In-plane stress of Mg2GeO4 (I-42d) and the biaxial strain in the (001) plane required for a given value

Calculations with HSE06 in VASP 6.6.1 are carried out at several values of the biaxial strain in the (001) plane until the in-plane stress of Mg2GeO4 (I-42d) lies within 0.400 GPa of 4.512 GPa. The available runs are limited to the settings -3, -1.5, +1.5 and +3 %.

The search begins at -1.5 %, which gives -1.890 GPa. The search has so far produced a value that is too low. Because more stretching needs more tensile stress, it proceeds to +3 %, where the result is 4.333 GPa. The result meets the target within the tolerance, and the search stops here, after two runs.